Calculations with SevenNet-l3i5 in SevenNet are used to search 14 crystals of space group C2 for one whose maximum zone-centre phonon frequency without LO shift comes to 342.5 cm⁻¹, allowing a deviation of 30.0 cm⁻¹, with one candidate calculated at a time. The table below gives the mean nearest-neighbour distance of the candidates, taken from earlier calculations.

```
candidate   mean nearest-neighbour distance (Å)
B3SbO6                                   1.4424
ZnCrSi                                   2.4609
Ga3In2Sb5                                2.7245
YScTa2O8                                 1.9670
Al8Cu2PtRu                               2.5458
ScAlSi2O7                                1.7048
Li6TaNbO16                               1.7054
Na4IrRuO6                                2.1323
YSc4AlN6                                 2.1985
YAlSi2O7                                 1.7142
Li4IrRuO6                                2.0628
YSc4GaN6                                 2.2203
Mg3Si2GeP6                               2.3386
Cu5Au3O4                                 1.8934
```

Previous results for crystals of space group C2 suggest an opposing trend: where the mean nearest-neighbour distance is larger, the maximum zone-centre phonon frequency without LO shift is mostly lower, and the search draws on this.

The first candidate is B3SbO6, and its maximum zone-centre phonon frequency without LO shift is calculated to be 1402.4 cm⁻¹.

The result is too high, so a candidate with a larger mean nearest-neighbour distance is needed, and Al8Cu2PtRu, at 2.5458 Å, gives 352.1 cm⁻¹.

This crystal is therefore the one that was sought, and the search ends here.